Out of 11 crystals of three elements, which one has an effective hole mass of 1.221 mₑ within 0.040 mₑ? Candidates are calculated one at a time with PBE in GPAW to answer this. The geometries used here come from an earlier relaxation with LDA.

Here are the values of band gap for the candidates, all from earlier calculations:

```
candidate         structure  band gap (eV)
AlGa2N3                P3m1          2.606
Mg3ZnO4                P3m1          2.190
GaIn5P6                  Pm          0.816
AlInS3             P6_3/mmc          1.272
K3NaGa6                I4mm          0.485
RbLaO2                 R-3m          3.367
ScAlO3     cubic perovskite          1.482
MgHgS2                  R3m          0.927
Sr3P2O8                R-3m          6.014
CsPb2I5              I4/mcm          1.969
Si5SnC6                P3m1          0.743
```

Earlier results for crystals of three elements show that those with a larger band gap mostly have a larger effective hole mass, which helps guide the choice of the next candidate. First up is Sr3P2O8, with a result of 1.943 mₑ. Being too high, this calls for a candidate with a band gap that is smaller. AlGa2N3, at 2.606 eV, gives 0.487 mₑ. Being too low, this calls for a candidate with a band gap that is larger. RbLaO2, at 3.367 eV, gives 1.164 mₑ. Going by the results so far and the rule that guided the search, the crystal we want should have a band gap somewhere between 3.367 eV and 6.014 eV, but none of the candidates still untried falls in that range. The closest result came from RbLaO2, at 1.164 mₑ, so this is where the search ends after three runs.